Using PBE in VASP, we search for the biaxial strain in the (001) plane at which the mean nearest-neighbour distance of LiHf2BiO6 (C2/m) equals 2.0289 Å to within 0.0007 Å. In answering this, we are restricted to the settings at which a run can be made, namely -1.6, -0.8, 0, +0.8 and +1.6 %.

Our first run is made at 0 % and returns 2.0321 Å.

To correct a value that is too high, we use the fact that stretching a crystal usually moves its atoms apart. It points to −1.6 % as the next setting, for which we find 2.0255 Å.

A linear estimate from the last two runs places the target near −0.78 %. The nearest setting we can use is −0.8 %, and there the calculation gives 2.0287 Å.

Since this is within the tolerance of the target, the search ends at this point.